## Ga2O3 (R-3c): steering its volume per atom with the strain along [11-20] under uniaxial stress

Which strain along [11-20] under uniaxial stress brings the volume per atom of Ga2O3 (R-3c) to 9.82 Å³, give or take 0.01 Å³? Runs with PBEsol in Quantum ESPRESSO 7.5 settle it. The available runs cover -2.4, -1.2, 0, +1.2 and +2.4 % and nothing in between.

The first run, at -1.2 %, gives 9.69 Å³.
The value so far is too low. Since stretching a crystal usually gives it more volume, the next setting to try is +1.2 %, which gives 9.78 Å³.
A linear estimate from the last two results points to about +2.3 %. We run the nearest available setting, +2.4 %, and get 9.82 Å³.
With the target reached within the tolerance, no further runs are needed. In total the search took three runs.